The question was which of these 12 point defects in crystals that contain sulfur has a maximum gap near the Fermi level of 1.268 eV, give or take 0.050 eV. I ran the candidates one by one with PBEsol in Quantum ESPRESSO 7.5.

From earlier calculations, the candidates have the following distances to the site's neighbours.

| candidate | crystal structure | defect | mean distance to neighbours (Å) |
|---|---|---|---|
| Zn2TeS | P3m1 | I-doped, cell of 32 atoms | 2.79 |
| Pb3SeS2 | I4/mmm | I-doped, cell of 30 atoms | 3.26 |
| K6ZnS4 | P6_3mc | 12.5% As | 2.47 |
| CdPbSeS | R3m | In-doped, cell of 28 atoms | 2.81 |
| CdCu2GeS4 | Pmn2_1 | 6.25% Br | 2.63 |
| Pb4SeS3 | R-3m | 25% Au | 2.75 |
| MnS | R-3m | Cl-doped, cell of 28 atoms | 2.74 |
| Tl3AsS3 | R3m | Si-doped, cell of 28 atoms | 2.05 |
| MgCd4Se4S | Imm2 | 12.5% As | 2.60 |
| ZnHgS2 | P3m1 | Li-doped, cell of 36 atoms | 2.35 |
| ZnS | P6_3mc | N-doped, cell of 32 atoms | 1.96 |
| Zn5CdS6 | P3m1 | P-doped, cell of 36 atoms | 2.34 |

I chose by distance to the site's neighbours. In earlier results for point defects in crystals that contain sulfur, crystals with a larger distance to the site's neighbours mostly have a smaller maximum gap near the Fermi level.

1. P-doped Zn5CdS6 came first, with a result of 1.570 eV.
2. The value was too high, so the next candidate needed a larger distance to the site's neighbours. K6ZnS4 with 12.5% As has 2.47 Å. Its result was 1.255 eV.

That matches 1.268 eV within the tolerance. This is the one. It took two runs.